Selecting by formation energy among crystals that contain arsenic

My question here is which of 14 crystals that contain arsenic reaches a formation energy of -2.27 eV/atom, with a tolerance of 0.03 eV/atom. I answered it by calculating candidates one after another with PBEsol in VASP 6.6.1. I list here the mean atomic mass of the candidates, a quantity already available for all of them.

\begin{tabular}{lrr}
\hline
candidate & structure & mean atomic mass (u) \\
\hline
Al5InAs6 & P31m & 58 \\
AgHgAsS3 & Cc & 80 \\
GaBAsN & Cm & 42 \\
CaZnAsI & Pmm2 & 77 \\
GaIn2SbAs2 & Cm & 95 \\
In5As2P3 & C2 & 82 \\
Al3As2PO12 & C2 & 25 \\
CaTiAsBr & Pmm2 & 61 \\
In4SbAsP2 & R3m & 90 \\
Ga2In2SbAs3 & Pm & 89 \\
BaNiPdAs2 & I-4m2 & 90 \\
Al4Sb2AsP & P3m1 & 57 \\
Ni6AsP2 & P-6 & 54 \\
FePdAs2Se2 & P2\_1 & 78 \\
\hline
\end{tabular}

My choice is guided by earlier results for crystals that contain arsenic, in which those with a higher mean atomic mass mostly also show a higher formation energy. I began with Ni6AsP2, for which the formation energy comes out as -0.49 eV/atom. This is too high, so I turned to a crystal with a lower mean atomic mass: Al3As2PO12, whose mean atomic mass is 25 u. It gives -2.26 eV/atom. This crystal is the one sought, and two runs were enough to find it.